Calculations with PBEsol in Quantum ESPRESSO 7.5 were used to find at which strain along [111] under uniaxial stress the bulk modulus of BP (zinc blende) came to 175 GPa, within 1 GPa. The calculations could be set up only at the following settings: -3, -2, -1 and 0 %.

A first run was made at 0 %, giving 170 GPa. Starting from an extreme setting gave a value that was too low. With every remaining setting on one side, -1 % was tried next, and the result was 175 GPa. That value was close enough to 175 GPa, and the search stopped there, having taken two runs.